The search covers 11 films that contain aluminium, of which one with a band gap of 1.70 eV, to within 0.09 eV, is required. Each candidate is calculated individually with r2SCAN in VASP. Previous calculations supply the following values of the mean nearest-neighbour distance for the candidates.

```
candidate           crystal structure    film  mean nearest-neighbour distance (Å)
Al2Cu(11-20)                CdI2 type   4.3 Å                               2.5220
MgAl2AgAu2(10-10)               P-3m1  11.6 Å                               2.6390
Al4SbAs2P(11-20)                 P3m1   8.2 Å                               2.4162
AlP(11-20)                   wurtzite   3.9 Å                               2.2863
Al2GaSb3(11-20)                  P3m1   6.5 Å                               2.6594
AlInAsP(100)                   Pmn2_1   4.1 Å                               2.3773
Al2Ru(110)                     I4/mmm  13.4 Å                               2.5505
Al3GaIn2As3P3(010)                 Cm  18.2 Å                               2.4058
NbAl6W(010)                      C2/m   3.9 Å                               2.6039
Al3SbPN(010)                       Cm   3.6 Å                               2.0240
AlInBSb3(010)                      Cm   8.3 Å                               2.4343
```

The choice is guided by a trend in earlier results for films that contain aluminium: those with a larger mean nearest-neighbour distance mostly show a smaller band gap.

The search begins with AlInBSb3(010), whose band gap is calculated to be 0.51 eV.

Being too low, this value points to a crystal with a smaller mean nearest-neighbour distance. AlP(11-20), with 2.2863 Å, is calculated next and gives 2.58 eV.

Drawing a straight line through the two most recent results, the target corresponds to a mean nearest-neighbour distance of approximately 2.3492 Å. The closest remaining candidate is AlInAsP(100), at 2.3773 Å, which gives 2.21 eV.

Being too high, this value points to a crystal with a larger mean nearest-neighbour distance. Al4SbAs2P(11-20), with 2.4162 Å, is calculated next and gives 1.64 eV.

This crystal is therefore the one sought, and the search ends.